### The lattice parameter a of KCl (rock salt) as a function of pressure

The question is this. At which pressure does the lattice parameter a of KCl (rock salt) reach 5.853 Å, within 0.030 Å? We answer it with calculations using r2SCAN+D3(BJ) in GPAW. Not every setting can be computed. The runs are limited to 0, 2, 4 and 8 GPa.

A first calculation at 0 GPa gives 6.228 Å.

Here the result is too high. Since pressure usually shortens the lattice parameters, we can tell where to look rather than guess. The next run uses 4 GPa, and it yields 5.951 Å.

The last step went the right way but not far enough. The next run goes further, to 8 GPa, and gives 5.785 Å.

The search ends without a match. The results for 4 GPa and 8 GPa bracket 5.853 Å, yet neither falls within the tolerance. We keep 8 GPa as the closest, at 5.785 Å. A linear estimate places the target near 6.4 GPa.